## Matching a target density of states near the Fermi level within a set of crystals of space group P-6m2

Using Quantum ESPRESSO with LDA, we go through 11 crystals of space group P-6m2, one at a time, to find a density of states near the Fermi level of 1.00 states/eV per atom within 0.04 states/eV per atom. Structural relaxation was done in a separate step with r2SCAN+D3(BJ), ahead of these calculations. The candidates and their mean atomic mass, which is known in advance, are as follows.

| candidate | mean atomic mass (u) |
|---|---|
| Ga2CdSiO6 | 37.59 |
| ZrReTe2S2 | 99.46 |
| HfMoS4 | 67.11 |
| HfWTe2Se2 | 129.25 |
| YNbTe2Se2 | 99.16 |
| HfZnGa2O6 | 47.93 |
| ReWSe2S2 | 98.69 |
| NbMoS4 | 52.85 |
| Ga2CuSiO6 | 32.71 |
| TaMoS4 | 67.52 |
| ZnGa2GeO6 | 37.34 |

Earlier results give us a hint for crystals of space group P-6m2. Those whose mean atomic mass is higher mostly have a density of states near the Fermi level that is higher, so we pick candidates with that in mind. We start with NbMoS4, whose density of states near the Fermi level comes out as 0.45 states/eV per atom. The value falls short, so we look for a higher mean atomic mass. YNbTe2Se2 has 99.16 u and gives 0.96 states/eV per atom. That matches the target of 1.00 states/eV per atom, so this is the crystal we were looking for, found after two runs.